We search for the biaxial strain in the (001) plane that sets the density of Sr2TiSnO6 (Fm-3m) to 5.69 g/cm³ within 0.02 g/cm³. Each run uses PBEsol in GPAW 26.7.0. Calculations are available only at -2, -1, 0, +1 and +2 %.

The first run, at 0 %, gives 5.78 g/cm³.

The result to date is too high. The next step follows from the fact that stretching a crystal usually lowers its density. Setting +2 % gives 5.61 g/cm³.

We draw a straight line through the last two results. It reaches the target at about +1.1 %. At +1 %, the nearest option, we obtain 5.70 g/cm³.

The target, 5.69 g/cm³, is thus met within the tolerance. In total the search took three runs.